Which of 9 films with (100) faces that contain nickel has a surface energy of 2.141 J/m², within 0.020 J/m²? This is answered by calculating the surface energy of one candidate at a time, with MEAM in LAMMPS.

The following table collects the mean nearest-neighbour distance of the candidates, as found in earlier calculations.

| candidate | crystal structure | film | mean nearest-neighbour distance (Å) |
|---|---|---|---|
| CoNi4(100) | C2/m | 3.5 Å | 2.4528 |
| Ni2Pd(100) | Immm | 5.2 Å | 2.4735 |
| Ni2Pt(100) | Immm | 6.7 Å | 2.4835 |
| MnFeNi2(100) | I-4m2 | 5.3 Å | 2.4856 |
| Fe3Co2Ni(100) | Cmmm | 3.8 Å | 2.4273 |
| NiPt(100) | C2/m | 8.7 Å | 2.5758 |
| TiAl2Ni(100) | I4/mmm | 6.5 Å | 2.6276 |
| Ni3Pt(100) | C2/m | 8.5 Å | 2.5011 |
| Ni4Pt3(100) | C2/m | 5.3 Å | 2.5159 |

Among films with (100) faces that contain nickel, earlier results suggest that the surface energy mostly falls as the mean nearest-neighbour distance rises. The search uses this to choose the next candidate.

For the first candidate, NiPt(100), the calculation gives 1.704 J/m². To bring the result up, the search picks a crystal with a smaller mean nearest-neighbour distance: Ni2Pt(100) (2.4835 Å). It gives 2.140 J/m². The result for Ni2Pt(100), 2.140 J/m², is within the tolerance, so the search ends here after two runs.